## Matching a target density of states near the Fermi level within a set of crystals that contain vanadium

Which of 13 crystals that contain vanadium has a density of states near the Fermi level of 0.59 states/eV per atom, within 0.03 states/eV per atom? We calculate the density of states near the Fermi level with PBEsol in SIESTA, one candidate at a time. The table lists the mean nearest-neighbour distance for each candidate. These values come from earlier calculations.

| candidate | structure | mean nearest-neighbour distance (Å) |
|---|---|---|
| VZn2Ge | P4/mmm | 2.6393 |
| YVCoAu | Amm2 | 2.4630 |
| V2W3 | C2/m | 2.6113 |
| TaVRe | Imma | 2.6667 |
| ZrTi2VSi4 | Pmmm | 2.5783 |
| Ta2V3CN4 | Cm | 2.0836 |
| NbV2N3 | P-6 | 1.9538 |
| VMoN2 | P-3m1 | 2.0850 |
| VMo7 | P4/mmm | 2.6936 |
| TaVN2 | P-6m2 | 2.1180 |
| NbVN2 | P3m1 | 1.8984 |
| Ca2VInO6 | P4/mmm | 2.0725 |
| TaV3Si3Ge | Pmm2 | 2.4806 |

For crystals that contain vanadium, a larger mean nearest-neighbour distance mostly means a higher density of states near the Fermi level. We use this to choose the next candidate.

We start with Ta2V3CN4. The result is 0.46 states/eV per atom.

The result is below the target. Next: a crystal with a larger mean nearest-neighbour distance, namely TaVN2 (2.1180 Å). Result: 0.09 states/eV per atom.

The result for TaVN2 moved away from the target. This goes against the rule of thumb. So mean nearest-neighbour distance is not all that counts. The search goes on. Since the result is too low, we choose a crystal with a larger mean nearest-neighbour distance. This is VMo7, at 2.6936 Å. Its result is 0.58 states/eV per atom.

This crystal meets the target of 0.59 states/eV per atom. The search ends after three runs.